# Adjusting the biaxial strain in its plane until Bi2BrClO2 (single layer) has the required maximum zone-centre phonon frequency without LO shift

Which biaxial strain in its plane puts the maximum zone-centre phonon frequency without LO shift of Bi2BrClO2 (single layer) at 528 cm⁻¹, within 2 cm⁻¹? Calculations with LDA in CP2K settle it. Runs are only available at -2, -1, 0, +1 and +2 %.

First run at 0 %, result 524 cm⁻¹.

That is too low, and one run doesn't tell which way to go, so I tried -1 %: 535 cm⁻¹. -1 % and 0 % sit next to each other and their results straddle 528 cm⁻¹, but both fall outside the tolerance. The nearer one is 0 %, at 524 cm⁻¹. A linear estimate between them gives roughly -0.4 %.